Task: find the biaxial strain in the (001) plane that gave Mg4Te3S (Cm) an in-plane stress of -0.55 GPa, to within 0.08 GPa. The calculations were done with PBEsol in the unnamed code. The available settings were -1.5, -0.75, +0.75 and +1.5 %, and no calculations were made between or beyond them.

The search started with a run at -0.75 %, which gave -0.39 GPa. At this stage the value was too high. It is known that more stretching needs more tensile stress. The search therefore continued with -1.5 %, and the result was -0.80 GPa. The settings -1.5 % and -0.75 % were neighbours, and the target of -0.55 GPa lay between their results. Neither result fell within the tolerance, so the search ended without a match. The closer of the two was -0.75 %, with -0.39 GPa. A straight line between the two results reached the target at about -1.04 %.